This entry records a search for the biaxial strain in the (10-10) plane at which GaB4N5 (R3m) attains a mean nearest-neighbour distance of 1.5575 Å to within 0.0020 Å, using PBEsol in VASP 6.6.1. For this question the available runs cover -1, 0, +1 and +2 % only.

The first run, at 0 %, gives 1.5695 Å. The value so far is too high, and since stretching a crystal usually moves its atoms apart, the next setting to try is -1 %, which gives 1.5576 Å. The result lies within the allowed deviation from the target, so the search ends after two runs.